Which of the point defects in crystals that contain sulfur has the change in volume per atom we want

Here we have 9 point defects in crystals that contain sulfur, and we want the one whose change in volume per atom is -1.27 %, within 0.10 %. We'll compute change in volume per atom candidate by candidate with r2SCAN+D3(BJ) in VASP. Here is the distance to the site's neighbours of each candidate, from earlier calculations:

| candidate | crystal structure | defect | mean distance to neighbours (Å) |
|---|---|---|---|
| TiS2 | CdI2 type | Bi-doped, cell of 27 atoms | 2.65 |
| HgS | P3_221 | Au-doped, cell of 24 atoms | 2.35 |
| W4TeSe6S | P3m1 | Br-doped, cell of 48 atoms | 2.64 |
| NbMoSe3S | P3m1 | As-doped, cell of 36 atoms | 2.55 |
| W2TeSeS2 | P3m1 | Nb-doped, cell of 24 atoms | 2.59 |
| WMo3Se5S3 | P3m1 | P-doped, cell of 36 atoms | 2.40 |
| Ga4TeSe2S | P3m1 | Cl-doped, cell of 32 atoms | 2.63 |
| SnTeS | P3m1 | Bi-doped, cell of 24 atoms | 2.93 |
| Sn3Se4S2 | P-3m1 | 25% P | 2.50 |

So to pick the next candidate, we lean on what earlier results show for point defects in crystals that contain sulfur: those with a larger distance to the site's neighbours mostly have a larger change in volume per atom.

We begin with Au-doped HgS and get a change in volume per atom of -3.20 %. Since the result is below the target, we pick Sn3Se4S2 with 25% P with its larger distance to the site's neighbours of 2.50 Å. That gives -1.29 %. That matches the target of -1.27 % within the tolerance, so this crystal is the one we wanted.